The aim is to identify, among 10 crystals that contain tantalum, a crystal with a density of 15.3 g/cm³ within 0.3 g/cm³, calculating the density of one candidate after another with PET-MAD-S 1.6 in UPET 0.3.1.

The mean atomic mass of every candidate is already known and is listed below.

```
candidate   structure  mean atomic mass (u)
HfTaSi4        P2_1/m                 78.63
TaVN           P4/nmm                 81.97
TiTa2Nb3N6       P3m1                 64.38
LuTaO4          P-4m2                 69.99
TaW3             Cmmm                183.12
HfTaW2N4           Cm                 97.89
ScTaP2          P-3m1                 71.96
TaVO5              Pm                 44.56
RbLiTa2O6        Amm2                 55.03
HfTaC2         P4/mmm                 95.87
```

The choice is guided by earlier results for crystals that contain tantalum, in which the mean atomic mass and the density mostly rise together.

The search opens with RbLiTa2O6, for which the result is 7.2 g/cm³.

That is too low, so a crystal with a higher mean atomic mass is chosen next: HfTaW2N4, whose mean atomic mass is 97.89 u. It gives 15.3 g/cm³.

This result lies within the tolerance, and the crystal is the one sought.